# Target formation energy within crystals of space group R-3m that contain chlorine

Goal: find which of 11 crystals of space group R-3m that contain chlorine has a formation energy of -0.945 eV/atom, within 0.040 eV/atom. We calculate the formation energy one candidate at a time with PBEsol in Quantum ESPRESSO.

The table below gives the volume per atom of each candidate, taken from earlier calculations.

| candidate | volume per atom (Å³) |
|---|---|
| Ba10Br4N5Cl | 28.12 |
| K5BrCl4 | 31.29 |
| Ca2PCl | 24.55 |
| K2BrCl | 32.38 |
| Li4AsCl | 18.86 |
| Cs2ClF | 32.66 |
| La2CCl | 22.69 |
| CsZnCl3 | 25.75 |
| RbKInCuCl6 | 24.80 |
| CsRbSnCl6 | 29.66 |
| K5ICl4 | 32.34 |

The choice is guided by earlier results for crystals of space group R-3m that contain chlorine, where a larger volume per atom mostly came with a lower formation energy.

First candidate: Ca2PCl, with a formation energy of -1.718 eV/atom. That falls short. Trying a smaller volume per atom with Li4AsCl (18.86 Å³) gives -0.960 eV/atom. That settles it: this is the crystal we were looking for.